Using SevenNet-0 in SevenNet 0.13.0, I searched for the biaxial strain in the (100) plane at which Fe2BiSbO6 (Cm) has a volume per atom of 14.43 Å³, within 0.05 Å³. My runs can be set up at -2, -1, 0, +1 and +2 % and nowhere else.

The first run, at 0 %, gives 14.21 Å³. So far the value is too low. Since stretching a crystal usually gives it more volume, I moved to +2 %, which gives 14.70 Å³. A straight line through the two latest runs points to about +0.9 %. The nearest available setting is +1 %, where I obtained 14.45 Å³. I accepted this value, since it lies within the tolerance, and made no further runs.